### Selection of a crystal with a required minimum direct gap from crystals of space group P3m1 that contain oxygen

The question addressed here is which of 10 crystals of space group P3m1 that contain oxygen reaches a minimum direct gap of 4.69 eV, with a tolerance of 0.09 eV. It is answered by calculating the minimum direct gap with MS2 in GPAW, candidate by candidate. The crystal structures had been relaxed with PBEsol before these calculations were performed. For all candidates, the mean atomic mass is available in advance, as shown below.

```
candidate,mean atomic mass (u)
LaLuO3,72.4
MgZn8CdO10,41.0
LuScO3,53.6
LuAlO3,50.0
YScO3,36.4
LaScO3,46.4
LuYO3,62.4
ScInO3,41.6
LaYO3,55.2
LaAlO3,42.8
```

Earlier results for crystals of space group P3m1 that contain oxygen show that those with a higher mean atomic mass mostly have a larger minimum direct gap. This trend guides the choice of the next candidate.

The initial calculation, for MgZn8CdO10, returns 0.32 eV. With the value too low, LuYO3 is chosen next for its higher mean atomic mass of 62.4 u. The calculation returns 4.62 eV. With this result inside the tolerance, the crystal sought has been found after two runs.